## Searching among crystals of space group P3m1 that contain nitrogen for a prescribed effective hole mass

Among 11 crystals of space group P3m1 that contain nitrogen, a crystal with an effective hole mass of 0.413 mₑ within 0.020 mₑ is sought. The candidates are calculated one after another with LAK in VASP. Values of the minimum direct gap are available from earlier calculations for all candidates and are collected in the table below.

| candidate | minimum direct gap (eV) |
|---|---|
| YScAlN3 | 2.166 |
| ScAlN2 | 3.629 |
| GaAlN2 | 3.649 |
| ZnSiN2 | 1.381 |
| GaB2PN2 | 1.697 |
| AlBN2 | 5.928 |
| InBN2 | 1.334 |
| ScInBN3 | 2.136 |
| ScIn3N4 | 1.048 |
| InB2PN2 | 0.757 |
| GaIn3N4 | 0.471 |

In earlier results for crystals of space group P3m1 that contain nitrogen, crystals with a larger minimum direct gap were mostly found to have a larger effective hole mass, and this was taken into account in choosing the next candidate.

The first candidate is ScAlN2, for which an effective hole mass of 3.175 mₑ is obtained.

To lower the result, a crystal with a smaller minimum direct gap is selected: GaIn3N4 (0.471 eV). Its calculation yields 0.182 mₑ.

A linear estimate from the two most recent results suggests a minimum direct gap of roughly 0.715 eV. The closest candidate left is InB2PN2, at 0.757 eV, which yields 0.327 mₑ.

The value is too low, and InBN2, having a larger minimum direct gap of 1.334 eV, is therefore examined. It gives 0.413 mₑ.

This crystal is therefore the one that was sought, and the search was concluded after four runs.